Among 8 point defects in crystals that contain germanium, one with a change in volume per atom of −1.55 % is sought. The tolerance is 0.05 %. Calculations use GFN1-xTB in tblite and cover one candidate per run.

Input data: the distance to the site's neighbours of each candidate, from earlier calculations.

```json
[
  {"candidate": "Si3Ge5Sn2", "crystal structure": "Imm2", "defect": "4% P", "mean distance to neighbours (Å)": 2.41},
  {"candidate": "GeSn", "crystal structure": "zinc blende", "defect": "6.25% In", "mean distance to neighbours (Å)": 2.67},
  {"candidate": "SiGe4Sn", "crystal structure": "P3m1", "defect": "As-doped, cell of 24 atoms", "mean distance to neighbours (Å)": 2.60},
  {"candidate": "Ge3Sn", "crystal structure": "P3m1", "defect": "P-doped, cell of 36 atoms", "mean distance to neighbours (Å)": 2.52},
  {"candidate": "Si3GeSn4", "crystal structure": "R3m", "defect": "25% In, +1% biaxial strain in the (0001) plane", "mean distance to neighbours (Å)": 2.79},
  {"candidate": "Si2GeSn", "crystal structure": "Pmm2", "defect": "25% B, +1.5% biaxial strain in the (001) plane", "mean distance to neighbours (Å)": 2.17},
  {"candidate": "Si7Ge3Sn2", "crystal structure": "P3m1", "defect": "4.76% P", "mean distance to neighbours (Å)": 2.47},
  {"candidate": "Ge11Sn", "crystal structure": "P3m1", "defect": "P-doped, cell of 48 atoms", "mean distance to neighbours (Å)": 2.54}
]
```

Earlier results for point defects in crystals that contain germanium show a trend. Those with a larger distance to the site's neighbours mostly have a larger change in volume per atom. This guides the choice of candidates. Si7Ge3Sn2 with 4.76% P is calculated first. It gives −0.63 %. The last result is too high. A crystal with a smaller distance to the site's neighbours is next. This is Si3Ge5Sn2 with 4% P, with a distance to the site's neighbours of 2.41 Å. It gives −1.03 %. Since the value is too high, Si2GeSn with 25% B follows. Its distance to the site's neighbours of 2.17 Å is smaller. The calculation gives −6.90 %. After three runs, the search is closed without a result. By the guiding rule and the values obtained, the wanted crystal should have a distance to the site's neighbours between 2.17 Å and 2.41 Å. No remaining candidate has a distance to the site's neighbours in that range. The nearest value came from Si3Ge5Sn2 with 4% P, at −1.03 %.